Here the task is to find, among 9 crystals that contain yttrium, a crystal whose shear modulus is 41.91 GPa, with a tolerance of 2.00 GPa. Each candidate is calculated separately with PBEsol, running the unnamed code. I start from the volume per atom of the candidates, which is known from earlier calculations:

| candidate | volume per atom (Å³) |
|---|---|
| Y3Sc2InN6 (P3m1) | 12.94 |
| Y3InO (Pm-3m) | 21.03 |
| NaYSeS (Cm) | 23.50 |
| Y4GaAgHg2 (R-3m) | 23.68 |
| YZn2 (cubic Laves) | 18.27 |
| Y2ScAlO6 (P-6m2) | 12.50 |
| YAuO2 (R-3m) | 16.17 |
| LaYSe3 (Pnma) | 27.33 |
| Y3InO6 (Pc) | 13.44 |

Earlier results tell me that, for crystals that contain yttrium, the shear modulus mostly goes down when the volume per atom goes up. This guides which candidate I try next. I start with Y3InO6, whose shear modulus comes out at 63.66 GPa. The result is too high. The next candidate should have a larger volume per atom, so I take YZn2, with 18.27 Å³, and obtain 42.20 GPa. This is near enough to 41.91 GPa, and I take this crystal as the one sought.